For Ba2SmCu3O7 (Pmmm), the density depends on the biaxial strain in the (001) plane. This search finds the biaxial strain in the (001) plane that gives a density of 7.358 g/cm³, within 0.010 g/cm³. The calculations are done with PBEsol in the unnamed plane-wave code. Only the settings -3, -2, -1 and 0 % are available for runs.

The first run is at 0 %. It gives 7.110 g/cm³. The current value is too low. It is known that stretching a crystal usually lowers its density. The search therefore moves to -2 %, which gives 7.271 g/cm³. A straight line through the last two runs reaches the target at about -3.1 %. The nearest available setting is -3 %. The run at -3 % gives 7.353 g/cm³. The result matches the target of 7.358 g/cm³ within the tolerance. No further runs are needed.